Using VASP with PBEsol, several runs were made to find the share of Ge replaced by C at which SiGe4Sn3 (P3m1) has a volume per atom of 26.684 Å³, allowing a difference of 0.600 Å³. Calculations can only be carried out at the following settings: 0, 25, 50, 75 and 100 %.

Starting at 100 %, the calculated value is 14.391 Å³. Since the first result was too low and it came from the setting at the very end of the range, the search had to move in the only direction left. This led to 50 %, which gave 19.447 Å³. The direction was right, but the step was not large enough, so 25 % is tried next and gives 23.546 Å³. From the last two runs, a straight line would reach the target near 6 %. Since the nearest available setting is 0 %, the next run uses it and gives 26.594 Å³. This is within the tolerance of the target, so the search ends here.